Search over pressure for a target lattice parameter a of AlRu (CsCl type)

For AlRu (CsCl type), the pressure is sought at which the lattice parameter a equals 2.9284 Å to within 0.0020 Å. The runs were made in Quantum ESPRESSO 7.5 with PBEsol. Calculations can be carried out only at the following settings: 0, 3, 6 and 12 GPa.

A first run was made at 0 GPa, giving 2.9754 Å.

Because pressure usually shortens the lattice parameters, a value that is too high indicates on which side the next setting should lie. The run is therefore made with 3 GPa. It gives 2.9623 Å.

According to a straight line through the last two points, the target lies at about 10.8 GPa. A run at the nearest setting, 12 GPa, yielded 2.9272 Å.

The result lies within the tolerance of the target, and no further runs are made. In total, three runs were required.

The table below lists every run described above, in chronological order.

```json
[
  {"pressure (GPa)": 0, "a (Å)": 2.9754},
  {"pressure (GPa)": 3, "a (Å)": 2.9623},
  {"pressure (GPa)": 12, "a (Å)": 2.9272}
]
```